Dependence of the density of MgZnO2 (R3m) on pressure

Calculations with PBE in CP2K 2026.2 serve to find the pressure that brings the density of MgZnO2 (R3m) to 4.05 g/cm³, to within 0.01 g/cm³. Calculations are available only at 0, 2, 4, 6 and 8 GPa, so the answer must be chosen from these settings.

Starting at 2 GPa gives 4.11 g/cm³.

It is known that pressure raises the density. The present value is too high, so the search moves to 0 GPa and obtains 4.05 g/cm³.

This agrees with the target of 4.05 g/cm³ within the tolerance, so the search ends after two runs.